This search finds the biaxial strain in the (001) plane that brings the density of states near the Fermi level of Nb3Al (Pm-3n) to 1.253 states/eV per atom, with a tolerance of 0.010 states/eV per atom. All runs were done with PBEsol in Quantum ESPRESSO. For this question, the choice is limited to -3, -2, -1 and 0 %, since those are the only settings at which runs are possible.

Run 1 is at 0 % and yields 1.464 states/eV per atom. Starting from an extreme setting, the first result was too high. Settings on that side are exhausted by definition, so we move inward to -1 %. The result there is 1.347 states/eV per atom. Drawing a straight line through the last two results, the target falls at about -1.8 %. The nearest setting we can use is -2 %. It gives 1.259 states/eV per atom. This falls inside the tolerance, so no further runs are needed. In total the search took three runs.